Which of 16 point defects in crystals that contain carbon comes to a maximum gap near the Fermi level of 4.0 eV, within 0.1 eV, is found by calculating the candidates one after another with GFN1-xTB in tblite. Earlier calculations already provide the distance to the site's neighbours of each candidate, as listed below.

```
candidate  crystal structure                                                              defect  mean distance to neighbours (Å)
SiC                    I-4m2  B-doped, −1.2% biaxial strain in the (001) plane, cell of 32 atoms                             1.74
GeC7                   P-43m                                           P-doped, cell of 64 atoms                             1.74
TiSi3C4                P-4m2                                          Hf-doped, cell of 32 atoms                             2.19
TiSi4C5                  R3m                                          Sb-doped, cell of 40 atoms                             2.11
Si5PbC6                   Cm                                           P-doped, cell of 24 atoms                             1.91
Si4SnC5                 P3m1                                          Sb-doped, cell of 70 atoms                             2.20
SiGe2C3                   Cm                                          Sb-doped, cell of 36 atoms                             2.33
Si6SnC7                  R3m                                                            5.56% Ga                             2.06
Ge3C5                  P-43m                                          As-doped, cell of 64 atoms                             2.02
Si3SnC4                 P3m1                                          Ge-doped, cell of 32 atoms                             2.00
Si5SnC6                 P3m1                                          Al-doped, cell of 48 atoms                             2.01
HfSi5C6                   Pm                                           N-doped, cell of 24 atoms                             1.99
Si7SnC8                   Pm                                                             6.25% N                             1.95
C                       R-3m                    3.12% P, +0.5% biaxial strain in the (111) plane                             1.73
TiSi5C6                 P3m1                                          Sb-doped, cell of 48 atoms                             2.10
GeC              zinc blende                                                             12.5% P                             2.32
```

In earlier results for point defects in crystals that contain carbon, the distance to the site's neighbours and the maximum gap near the Fermi level have mostly moved in opposite directions, so that a larger distance to the site's neighbours meant a smaller maximum gap near the Fermi level. The search follows this trend.

Starting with P-doped Si5PbC6, we find a maximum gap near the Fermi level of 1.6 eV.

This is too low, so the next candidate should have a smaller distance to the site's neighbours: C with 3.12% P, with 1.73 Å. It gives 4.0 eV.

This result is within the tolerance, and so this crystal is the answer to the search.